The question here is which pressure brings the mean nearest-neighbour distance of TiC (rock salt) to 2.1358 Å, within 0.0010 Å. I ran PBEsol in Quantum ESPRESSO to find it. The available runs cover 0, 4, 8 and 12 GPa and nothing in between.

I start at 12 GPa and get 2.1172 Å.

With the value too low, I used what is known from physics: pressure usually brings the atoms closer together. That pointed me to 4 GPa, and the run gave 2.1360 Å. That is close enough, so no further runs were needed.